Among 14 crystals that contain chromium, one with a band gap on the k-point mesh of 2.8 eV is sought, within 0.1 eV. The candidates are calculated one by one with PBE+U in VASP 6.6.1. Zero stands for any gap under 0.1 eV. The following values of the formation energy were calculated earlier. There is one per candidate.

```
candidate     structure  formation energy (eV/atom)
Li3Cr2NiO6         C2/m                      -2.117
Ba5Cr3Co2O14         P1                      -2.440
Rb2Cr6O13          C2/m                      -1.989
Sr5V2Cr3O14          P1                      -2.821
Li3CrAg2F8         R-3m                      -2.565
Eu3CrB7            Cmcm                      -0.069
K2Cr2B2O7            P1                      -2.345
Na2CrPdF7          Imma                      -2.601
Li2CrFeF7          Imm2                      -2.930
MgVCrO4            C2/c                      -2.678
Cr11AgO17           R3m                      -2.050
Mn4CrSbO8            C2                      -2.080
Ca3ScCrO6          R-3c                      -3.249
Li5Cr4FeO10        R-3m                      -2.316
```

Earlier results for crystals that contain chromium show a trend. Those with a higher formation energy mostly have a smaller band gap on the k-point mesh. This trend guides the choice of candidates.

The first crystal tried is Eu3CrB7, with a band gap on the k-point mesh of 0.0 eV.

The last result is too low. A lower formation energy should help, so Rb2Cr6O13 (-1.989 eV/atom) is calculated. It gives 0.0 eV.

This lies below the target. Next is Ca3ScCrO6, whose formation energy is lower, at -3.249 eV/atom. Its result is 3.5 eV.

From a straight line through the last two results, the formation energy should be about -2.997 eV/atom. Li2CrFeF7, with -2.930 eV/atom, is the nearest one left. It gives 2.7 eV.

The result is within the tolerance of the target. This crystal is the answer, found after four runs.